At what share of W replaced by Ti does the lattice parameter a of W (Pm-3n) reach 5.1062 Å, to within 0.0010 Å? Calculations with EAM in LAMMPS answer the question. The calculations can only be run at a fixed set of settings, however: 0, 3.12, 6.25 and 12.5 %.

The first run, at 12.5 %, gives 5.1251 Å.

The search began at an extreme setting, and the result came out too high. That leaves settings on one side only. Trying 3.12 % next gives 5.1064 Å. This falls within the tolerance of the target, and the search ends after two runs.